Target: a transverse strain of 0.275 % for CaTiO3 (I4/mcm), within 0.030 %, reached by adjusting the strain along [110] under uniaxial stress. Each run is a PBEsol calculation in the unnamed code. The available settings are limited to -1.5, -0.75, +0.75 and +1.5 %.

First, −0.75 % is tried, giving 0.146 %. So far the result is too low. It is known that a crystal that is stretched in one direction usually shrinks across it. The next setting was therefore −1.5 %, which gave 0.292 %. The target of 0.275 % is met within the tolerance. The search is complete after two runs.